At which biaxial strain in its plane does the effective hole mass of NbReS4 (single layer) attain 1.48 mₑ, within a tolerance of 0.03 mₑ? This question is addressed by PBEsol calculations in PySCF 2.15.1. The geometries used here were obtained from an earlier relaxation with PBE. The set of settings at which runs were possible comprises 0, +0.8, +1.6 and +2.4 % and no others.

We begin at 0 %, which gives 1.99 mₑ. A result that is too high at the outermost setting leaves only one direction open. The subsequent run therefore used +1.6 %, for which the value was 1.46 mₑ. With this result inside the tolerance, the search is complete after two runs in total.